Tuning of ReO3 (ReO3 type) toward a target Drude plasma energy by means of the pressure

The pressure at which the Drude plasma energy of ReO3 (ReO3 type) reaches 5.888 eV, within 0.020 eV, is determined from calculations with PBEsol in VASP. The set of settings for which runs are possible is limited to 0, 5, 10 and 20 GPa.

At 0 GPa, a value of 5.716 eV is obtained. Since the value at the extreme setting used first was too low, the search was continued on the only remaining side, with 5 GPa. A value of 5.810 eV was obtained. A straight line through the last two results reaches the target at about 9.1 GPa. The nearest available setting, 10 GPa, gives 5.900 eV. This is within the tolerance of the target, 5.888 eV, and the search was ended after three runs.

The calculations discussed in this section are collected below, listed in the order in which they were made.

| pressure (GPa) | Drude plasma energy (eV) |
|---|---|
| 0 | 5.716 |
| 5 | 5.810 |
| 10 | 5.900 |